### Dependence of the lattice parameter c of TiSe2 (CdI2 type) on pressure

A search was made for the pressure that brought the lattice parameter c of TiSe2 (CdI2 type) to 5.667 Å, within 0.020 Å, using calculations with r2SCAN+D3(BJ) in VASP 6.6.1. Runs were possible only at the following settings: 0, 1.5, 3 and 6 GPa.

A first calculation was carried out at 0 GPa and gave 6.030 Å. The current value was too high, and because pressure usually shortens the lattice parameters, the search turned to the side this implied. At 1.5 GPa the result was 5.875 Å.

Drawing a straight line through the two most recent results gave an estimate of about 3.5 GPa. At 3 GPa, the nearest setting available, the value was 5.783 Å. From a linear estimate based on the last two runs, the target was expected at about 4.9 GPa. The next run, at 6 GPa, gave 5.659 Å. As this was within the tolerance, the search stopped at that point.